**Biaxial strain in the (0001) plane and the band gap of HfS2 (CdI2 type)**

We seek the biaxial strain in the (0001) plane at which HfS2 (CdI2 type) has a band gap of 0.358 eV, within 0.020 eV. The answer comes from LDA calculations in Quantum ESPRESSO. The calculations can be done at -3, -1.5, 0, +1.5 and +3 % only.

We start at 0 %. The result is 0.669 eV.

This lies above the target. To learn which way to go, a second run follows at −1.5 %. It yields 0.562 eV.

A straight line through the last two runs reaches the target at about −4.4 %. The nearest available setting is −3 %. It gives 0.370 eV.

The value falls within the tolerance. The search took three runs in all.